InGaZnO4 (R3m): choosing the biaxial strain in the (11-20) plane to obtain a given band gap

We seek the biaxial strain in the (11-20) plane at which InGaZnO4 (R3m) attains a band gap of 1.790 eV, within 0.010 eV, using r2SCAN calculations in VASP. Calculations are, however, available only at -3, -1.5, 0, +1.5 and +3 %, so the answer must be drawn from these settings alone.

The calculation at 0 % returns 1.720 eV. The value falls short of the target. Since one run alone does not reveal the direction of change, a further calculation is performed at +1.5 %, yielding 1.586 eV. Since the previous step led away from the target, the setting is taken to −3 % on the other side, where the result is 1.795 eV. This agrees with the target of 1.790 eV to within the tolerance, and the search ends after three runs.